Which of 15 crystals of space group C222 has a shear modulus of 28 GPa, within 5 GPa? We calculate the shear modulus with PET-MAD-S 1.6 in UPET 0.3.1, one candidate after another. For each candidate, the mean nearest-neighbour distance is already known from earlier calculations:

| candidate | mean nearest-neighbour distance (Å) |
|---|---|
| Ta2NbGe6 | 2.6547 |
| SiGeSn2 | 2.7932 |
| Ca2AuPd3Si4 | 2.5707 |
| Si4GeSn | 2.4237 |
| HfTi2VSi4Ge4 | 2.5606 |
| In8CuAu | 2.7485 |
| AuPtSn8 | 2.8201 |
| HfTa2Si6 | 2.5696 |
| Ta2VSi6 | 2.5175 |
| AuPdSn8 | 2.8199 |
| CuPdSn8 | 2.7770 |
| WMo2Si6 | 2.5561 |
| AlGa5Sb6 | 2.6602 |
| TiV2Si6 | 2.4797 |
| HfTi2VSi8 | 2.5109 |

For crystals of space group C222, earlier results link a larger mean nearest-neighbour distance to a mostly lower shear modulus, and the search relies on this link.

We begin with Ta2VSi6, which gives 139 GPa.

To bring the result down, we take a crystal with a larger mean nearest-neighbour distance, namely SiGeSn2 at 2.7932 Å. Its result is 15 GPa.

A straight line through the last two results crosses the target at a mean nearest-neighbour distance near 2.7643 Å. We therefore calculate CuPdSn8, whose mean nearest-neighbour distance of 2.7770 Å is closest, and get 15 GPa.

To bring the result up, we take a crystal with a smaller mean nearest-neighbour distance, namely In8CuAu at 2.7485 Å. Its result is 10 GPa.

The result for In8CuAu goes against the rule of thumb and away from the target, showing that the mean nearest-neighbour distance does not settle the question alone. Since the result is too low, the next candidate has a smaller mean nearest-neighbour distance. We choose AlGa5Sb6 (2.6602 Å) and obtain 28 GPa.

The calculation for AlGa5Sb6 gives 28 GPa, which meets the target. The search takes five runs.